## Pressure as a handle on the lattice parameter a of AlBiO3 (cubic perovskite)

So, for AlBiO3 (cubic perovskite), we're looking for the pressure where the lattice parameter a comes out at 3.7569 Å, within 0.0030 Å. Each run is an r2SCAN calculation in VASP. Our options for the calculation are 0, 2.5, 5 and 10 GPa. Any answer has to be one of these.

We start at 5 GPa and get 3.7290 Å.
Here is the reasoning. The value is too low, and pressure usually shortens the lattice parameters. Following that, we pick 2.5 GPa and get 3.7427 Å.
A straight line through the last two runs hits the target at about −0.1 GPa. The nearest available setting is 0 GPa, and there we get 3.7571 Å.
So we are within the tolerance of the target and can stop here.